Suppose we want a crystal with a Debye temperature of 395.3 K, give or take 7.0 K, among 10 crystals that contain palladium. We calculate the Debye temperature of the candidates one by one with r2SCAN, using the unnamed code.

We begin with what earlier calculations tell us: the mean nearest-neighbour distance of every candidate, shown in the table below.

```
candidate,structure,mean nearest-neighbour distance (Å)
In4CoPd,P4/mmm,2.687
MnFePd6,Fm-3m,2.743
CrPd3Pt,Cm,2.734
PdPt3Se8,R-3,2.549
AgPdSnSb,P3m1,2.750
Sc4PdPt3Sb4,P-43m,2.744
FeNiPd2,P4/mmm,2.637
LiPd2Si,Heusler,2.557
CaPd,CsCl type,3.035
Pd3PtSi4,Pm,2.429
```

A useful guide here comes from earlier results for crystals that contain palladium. In these, a larger mean nearest-neighbour distance is mostly found together with a lower Debye temperature, and we chose candidates accordingly. The first candidate is LiPd2Si, and its Debye temperature comes out as 346.1 K. That lies below the target, so we move to Pd3PtSi4, which has a smaller mean nearest-neighbour distance of 2.429 Å. The calculation gives 393.6 K. This crystal fulfils the target of 395.3 K. It is the one we were looking for, found after two runs.